The biaxial strain in the (0001) plane at which MgPb2Se3 (P-3m1) has a volume per atom of 25.492 Å³ (tolerance 0.060 Å³) is determined from a series of LDA calculations with CP2K 2026.2. Calculations are available only at -2.4, -1.2, 0, +1.2 and +2.4 %.

The first run, at 0 %, gives 24.875 Å³. The result is too low. The next setting, +2.4 %, was taken on the side indicated by the fact that stretching a crystal usually gives it more volume. It gave 25.474 Å³. This meets the target: at +2.4 %, the value is 25.474 Å³. The search took two runs.